**Maximum zone-centre phonon frequency without LO shift across a set of crystals that contain molybdenum**

Which of 15 crystals that contain molybdenum has a maximum zone-centre phonon frequency without LO shift of 416 cm⁻¹, within 30 cm⁻¹? The maximum zone-centre phonon frequency without LO shift is calculated with PET-OMAD-S in UPET, one candidate at a time.

The following table gives each candidate with its mean nearest-neighbour distance, taken from earlier calculations.

```
candidate   structure  mean nearest-neighbour distance (Å)
WMoSi4           C2/m                                 2.59
MoC           WC type                                 2.18
Nb2PtIrMo4         Pm                                 2.56
NbMoSi           Fmmm                                 2.56
WMo7N8           P3m1                                 2.15
Al2Mo            Fmmm                                 2.67
W5MoN6           Pmm2                                 2.17
TiMoN2          P-3m1                                 2.12
W3MoO12          Pmm2                                 1.82
TiNbMo2       Heusler                                 2.74
Hf2Mo3N5         R-3m                                 2.18
WMo3N4           P2/m                                 2.16
NbMo4            R-3m                                 2.65
W3MoO12            Cm                                 1.79
TaWMo2N4         Pmm2                                 2.17
```

Among crystals that contain molybdenum, a larger mean nearest-neighbour distance has mostly gone with a lower maximum zone-centre phonon frequency without LO shift in earlier results, and the search uses this as a guide.

Starting with Al2Mo, the result is 323 cm⁻¹. This lies below the target. With its smaller mean nearest-neighbour distance of 2.56 Å, NbMoSi is calculated next and gives 435 cm⁻¹. This result lies within the tolerance, so this crystal is the one looked for.